At which biaxial strain in the (10-10) plane does the mean nearest-neighbour distance of SrGaGeH (P3m1) come to 2.101 Å, within 0.001 Å? This was determined from PET-OMat-S+D3(BJ) calculations in UPET. Only a fixed set of settings can be used for the runs, namely -2, -1, 0, +1 and +2 %.

The first run, at -1 %, gives 2.110 Å.

The value so far is too high. Since stretching a crystal usually moves its atoms apart, the next run uses -2 %, which gives 2.101 Å.

The target of 2.101 Å is thus met within tolerance, and the search stops here.